Target: a volume per atom of 9.13 Å³ for TiN (rock salt), within 0.02 Å³. Parameter: pressure. Method: PBEsol in VASP. Calculations are available only at the following settings: 0, 3, 6 and 12 GPa.

The first run, at 0 GPa, gives 9.30 Å³.

Given that the present value is too high and that pressure lowers the volume per atom, the appropriate next setting is 3 GPa. It gives 9.21 Å³.

A straight line through the last two runs reaches the target at about 5.7 GPa. The nearest available setting is 6 GPa, which gives 9.13 Å³.

This meets the target of 9.13 Å³ within the tolerance, and the search stops here.